A density of 5.04 g/cm³, within 0.20 g/cm³, is the target. The 8 candidates are crystals of space group P-4m2 that contain carbon, and each is calculated individually with PBE in GPAW 26.7.0.

The following table lists the mean atomic mass, which is known for every candidate.

```
candidate,mean atomic mass (u)
SiGeC6,21.60
TiSi3C4,22.52
SiGe2C,46.34
HfSiC2,57.65
GeC3,27.17
SnC3,38.69
SiC3,16.03
PbC3,60.81
```

For crystals of space group P-4m2 that contain carbon, earlier results link mean atomic mass and density. Those with a higher mean atomic mass mostly have a higher density. This relation guides the choice. The first candidate is TiSi3C4. Its density comes out as 3.33 g/cm³. Since the result is too low, SnC3 is chosen next for its higher mean atomic mass of 38.69 u. It yields 6.19 g/cm³. Line through the last two results: mean atomic mass ≈ 32.19 u. Nearest candidate left is GeC3 at 27.17 u. It gives 5.14 g/cm³. This value is within the tolerance. The search thus ends after three runs with this crystal.